Searching crystals of space group Cmcm that contain oxygen for a target minimum optical phonon frequency

Which of 8 crystals of space group Cmcm that contain oxygen has a minimum optical phonon frequency of 101 cm⁻¹, within 4 cm⁻¹? Candidates are calculated one at a time with PBEsol using Quantum ESPRESSO. The following values of the bulk modulus were calculated earlier. There is one per candidate.

```json
[
  {"candidate": "ScVO4", "bulk modulus (GPa)": 87.4},
  {"candidate": "CsLiO", "bulk modulus (GPa)": 21.4},
  {"candidate": "VGaO4", "bulk modulus (GPa)": 103.5},
  {"candidate": "VInO4", "bulk modulus (GPa)": 82.1},
  {"candidate": "VAlO4", "bulk modulus (GPa)": 113.7},
  {"candidate": "LiTaO3", "bulk modulus (GPa)": 73.6},
  {"candidate": "CdSO4", "bulk modulus (GPa)": 60.6},
  {"candidate": "MgSO4", "bulk modulus (GPa)": 71.4}
]
```

Candidates are chosen with one trend in mind. In earlier results for crystals of space group Cmcm that contain oxygen, those with a higher bulk modulus mostly show a higher minimum optical phonon frequency. The search starts with VGaO4. The result is 148 cm⁻¹. The last result is too high. A lower bulk modulus should help, so LiTaO3 (73.6 GPa) is calculated. It gives 69 cm⁻¹. A linear estimate from the last two results points to a bulk modulus near 85.7 GPa. The closest remaining candidate is ScVO4 (87.4 GPa). Its result is 131 cm⁻¹. The linear estimate for the bulk modulus is about 80.7 GPa. Of the remaining crystals, VInO4 is closest, at 82.1 GPa. The value is 102 cm⁻¹. This matches the target of 101 cm⁻¹ within the tolerance. The search ends with this crystal.